## Tuning the entropy at 298 K of ZnS (zinc blende) by share of Zn replaced by Mg

To see at which share of Zn replaced by Mg ZnS (zinc blende) attains an entropy at 298 K of 28.62 J/(K·mol of atoms), within 0.20 J/(K·mol of atoms), we run a sequence of calculations with PBEsol in VASP 6.6.1. The calculations are limited to a fixed set of settings, namely 0, 25, 50, 75 and 100 %, and no values in between are available.

The first calculation is done at 100 %. It gives 25.80 J/(K·mol of atoms).

The first run used a setting at one end of the available range, and its value came out too low. Only settings on one side remain, so the next run uses 75 %. It gives 26.84 J/(K·mol of atoms).

A straight line through the last two runs reaches the target at about 32 %. The nearest available setting is 25 %, and it gives 28.63 J/(K·mol of atoms).

With this the target of 28.62 J/(K·mol of atoms) is reached within the tolerance, and the search ends after three runs.

In order of execution, the runs discussed so far are summarised below.

<table>
<tr><th>share replaced (%)</th><th>entropy at 298 K (J/(K·mol of atoms))</th></tr>
<tr><td>100</td><td>25.80</td></tr>
<tr><td>75</td><td>26.84</td></tr>
<tr><td>25</td><td>28.63</td></tr>
</table>